For WTe2 (single layer), the question is which biaxial strain in its plane brings the minimum direct gap to 0.984 eV, within 0.020 eV. This is answered by calculations with PBEsol in VASP 6.6.1. Runs are limited to 0, +1, +2 and +3 %, and no intermediate settings are available.

We begin at 0 %, which gives 1.204 eV.

A value that is too high at the outermost setting leaves only one direction for the search. The next run therefore used +1 %, and the value obtained was 1.090 eV.

The last two results define a straight line that meets the target at about +1.9 %. At +2 %, the nearest setting available, the value is 0.986 eV.

This agrees with the target of 0.984 eV within the tolerance, and the search ends after three runs.